### Exercise: searching films that contain magnesium for a wanted ionisation energy

Which crystal has an ionisation energy of 5.699 eV, within 0.040 eV? There are 8 films that contain magnesium to choose from. We calculate the ionisation energy for one at a time, with PW91 in SIESTA. All structures were first relaxed. This was done with PBEsol.

We already know the band gap of every candidate from earlier calculations. The values are as follows.

| candidate | crystal structure | film | band gap (eV) |
|---|---|---|---|
| MgGeO3(001) | C2/c | 10.2 Å | 2.6 |
| MgSe(11-20) | wurtzite | 6.3 Å | 3.0 |
| MgGeN2(100) | Pna2_1 | 11.0 Å | 1.4 |
| MgZnCd2S4(11-20) | P3m1 | 6.0 Å | 2.6 |
| Mg4CdS5(100) | I-4m2 | 4.0 Å | 3.2 |
| Mg2Zn3Se2S3(11-20) | R3m | 3.9 Å | 3.3 |
| MgZnO2(100) | Pmn2_1 | 6.5 Å | 2.4 |
| Mg3HgTe3S(11-20) | P3m1 | 11.1 Å | 1.8 |

To choose, we look at earlier results for films that contain magnesium. There, a higher ionisation energy mostly goes with a larger band gap. We start with Mg4CdS5(100). The result is 6.168 eV. The value exceeds the target. Next is MgGeO3(001), with a smaller band gap, namely 2.6 eV. The calculation gives 6.168 eV. The value is above the target. The next candidate should have a smaller band gap. We take Mg3HgTe3S(11-20), whose band gap is 1.8 eV. The result is 5.279 eV. A linear estimate from the last two results gives a band gap of about 2.2 eV. Among the crystals left, MgZnO2(100) is nearest, at 2.4 eV. There we get 5.723 eV. So this is the crystal we wanted. The search took four runs.